Goal: a strain normal to the plane of -2.0 % (within 0.2 %) for GeSn3O8 (I-42m), reached by changing the biaxial strain in the (001) plane. Calculations were done with PET-MAD-S 1.6 in UPET 0.3.1. Runs were only possible at -2.4, -1.2, +1.2 and +2.4 %.

The search began at -2.4 %. The result was 2.7 %. Because a crystal that is stretched in a plane usually gets thinner across it and the last result was too high, the next setting followed directly: -1.2 %. Its run gave 1.2 %. From a linear estimate through the last two runs, the target lay at about +1.4 %. We ran the nearest available setting, +1.2 %, and got -1.0 %. The last two runs, joined by a straight line, pointed to about +2.3 %. The next run was at +2.4 %, the nearest available setting, and gave -2.0 %. It lay within the tolerance, and the search stopped there.

Below, the runs described so far are listed in the order they were carried out.

| strain (%) | normal strain (%) |
|---|---|
| -2.4 | 2.7 |
| -1.2 | 1.2 |
| 1.2 | -1.0 |
| 2.4 | -2.0 |